We search 10 crystals of space group F-43m for a maximum zone-centre phonon frequency without LO shift of 894 cm⁻¹, within 30 cm⁻¹, with one PET-MAD-S 1.6 calculation in UPET per candidate.

The mean nearest-neighbour distance of each candidate, known from earlier calculations, is listed below.

| candidate | mean nearest-neighbour distance (Å) |
|---|---|
| CsNaGeF6 | 2.02 |
| AlAg2Pd | 2.75 |
| HfMoPbO6 | 2.03 |
| CuAgPdBi | 2.86 |
| InCu2Ag | 2.72 |
| CaLaCd4 | 3.16 |
| SrBIF4 | 1.95 |
| LiCdPdSn | 2.83 |
| CsNaGeBr6 | 2.70 |
| CsNaGeCl6 | 2.52 |

Earlier results for crystals of space group F-43m show that those with a larger mean nearest-neighbour distance mostly have a lower maximum zone-centre phonon frequency without LO shift, which guides the choice.

The search begins with InCu2Ag, with a maximum zone-centre phonon frequency without LO shift of 173 cm⁻¹. A smaller mean nearest-neighbour distance should raise the result, so SrBIF4 (1.95 Å) is calculated next, giving 1007 cm⁻¹. A linear estimate from the last two results places the target at a mean nearest-neighbour distance of about 2.05 Å. The closest remaining candidate is HfMoPbO6, at 2.03 Å, which gives 913 cm⁻¹. This is within tolerance: HfMoPbO6 gives 913 cm⁻¹, found in three runs.